Finding a crystal with a chosen electronic permittivity among crystals of four elements

We search 8 crystals of four elements for an electronic permittivity of 2.6, within 0.2. Each candidate needs its own calculation. These use PBE+D3(BJ) in VASP 6.6.1.

We start from known values. The table shows the band gap of each candidate, taken from earlier calculations.

```
candidate   structure  band gap (eV)
BiSbBr2O2        Imma           1.64
Bi4BrCl3O4       I4mm           2.47
CaMgHN         I4_1md           1.57
AlBPN             R3m           0.77
Sb2IBrO2         P4mm           1.24
CaCdH4O4         P2/m           2.67
V2MoSiO10         P-4           1.69
CaMgH4O4         C2/m           4.13
```

For crystals of four elements, earlier results link two properties. A larger band gap mostly comes with a lower electronic permittivity. We pick candidates with this in mind. We start with Bi4BrCl3O4. The result is 6.3. The result is above the target. The next candidate should have a larger band gap. We take CaMgH4O4, whose band gap is 4.13 eV. It gives 2.7. The result is close enough to the target. This crystal is the answer.